### Finding the pressure at which Pb3SeS2 (Immm) reaches a wanted volume per atom

I want the pressure at which Pb3SeS2 (Immm) has a volume per atom of 23.8 Å³, to within 0.1 Å³. To find it, I run PBEsol calculations in VASP. Only the following settings can be computed: 0, 2, 4, 6 and 8 GPa.

At 6 GPa I obtain 24.4 Å³.

8 GPa is the next setting I try, because the value is too high and pressure lowers the volume per atom. It yields 23.8 Å³.

The result lies within the tolerance, and I end the search.